MgGaAgPt (F-43m): setting the mean nearest-neighbour distance with the pressure

At what pressure does the mean nearest-neighbour distance of MgGaAgPt (F-43m) come to 2.75 Å, within 0.01 Å? Calculations with PBE in VASP answer this. The available settings are limited to 0, 2, 4 and 8 GPa.

Our first try is at 0 GPa, which gives 2.78 Å. Our current value is too high, and pressure usually brings the atoms closer together. The search therefore moves to 2 GPa, which gives 2.77 Å.

That moved toward the target without reaching it. The next run is further on, at 8 GPa, and gives 2.73 Å. The last two runs, joined by a straight line, put the target at roughly 5.0 GPa. At 4 GPa, the closest setting to that, the result is 2.75 Å. That is within the tolerance, so the search ends here.